The minimum direct gap of 12 crystals of four elements is calculated one by one with TPSS in VASP until one comes within 0.070 eV of 1.748 eV. All structures used here had first been relaxed with r2SCAN+rVV10.

The candidates are listed below together with their known mean atomic masses.

| candidate | structure | mean atomic mass (u) |
|---|---|---|
| TaPb2BiO6 | Pmm2 | 90.03 |
| MgCdPb2O4 | P4mm | 76.89 |
| Ca2TaBiO6 | Pmm2 | 56.61 |
| Ge2Sn2Se3S | Pm | 81.46 |
| TiSn2Se4S2 | P-3m1 | 73.92 |
| GeSb2Te3Se | Pm | 111.13 |
| Mo2Te2SeS | P3m1 | 93.02 |
| W2Te2SeS | P3m1 | 122.32 |
| Sr2TaBiO6 | Pmm2 | 66.12 |
| GeBiSbTe4 | R3m | 130.54 |
| TaSn2BiO6 | Pmm2 | 72.33 |
| GeSb4Te6S | P-3m1 | 113.11 |

Since earlier results for crystals of four elements show that those with a higher mean atomic mass mostly have a smaller minimum direct gap, the mean atomic mass of each candidate offered a guide to where its minimum direct gap would lie.

1. The first result is that of GeBiSbTe4: 0.561 eV.
2. The result is too low. Turning to a lower mean atomic mass, the next candidate is Mo2Te2SeS (93.02 u), which gives 0.980 eV.
3. This is below the target, and Sr2TaBiO6 is chosen next for its lower mean atomic mass of 66.12 u. It yields 2.327 eV.
4. The last two results, joined by a straight line, point to a mean atomic mass of about 77.68 u. Running MgCdPb2O4 (76.89 u), the nearest remaining, gives 1.659 eV.
5. According to a straight line through the last two results, a mean atomic mass of about 75.46 u should meet the target. The closest of the remaining crystals is TiSn2Se4S2, with 73.92 u, which gives 0.237 eV.
6. For TiSn2Se4S2, the value moved away from the target. The mean atomic mass is evidently not the only factor, and the search continues. With the value too low, a candidate with a lower mean atomic mass follows. TaSn2BiO6, whose mean atomic mass is 72.33 u, gives 1.738 eV.

TaSn2BiO6 meets the target with 1.738 eV, after six runs.